A screen of crystals with the zinc-blende structure for a chosen band gap

Among 10 crystals with the zinc-blende structure, we look for a band gap of 2.764 eV, give or take 0.090 eV. The candidates are calculated one after another using B3PW91 in PySCF. The geometries used here come from an earlier relaxation with PBE.

We already have the mean atomic mass for all candidates, as listed below.

```
candidate  mean atomic mass (u)
ZnSe                         72
ZnTe                         96
InSb                        118
GaAs                         72
GaP                          50
ZnS                          49
AlN                          20
SiC                          20
AlP                          29
BAs                          43
```

In earlier results for crystals with the zinc-blende structure, mean atomic mass and band gap mostly move in opposite directions: a higher mean atomic mass tends to mean a smaller band gap.

The search begins with ZnS, which gives 3.321 eV.

Since the result is above the target, we pick a crystal with a higher mean atomic mass, namely ZnSe (72 u). It gives 2.425 eV.

With the result below the target, the next choice is GaP, which has a lower mean atomic mass of 50 u. Its result is 2.720 eV.

With this result within the tolerance, we have found our crystal after three runs in total.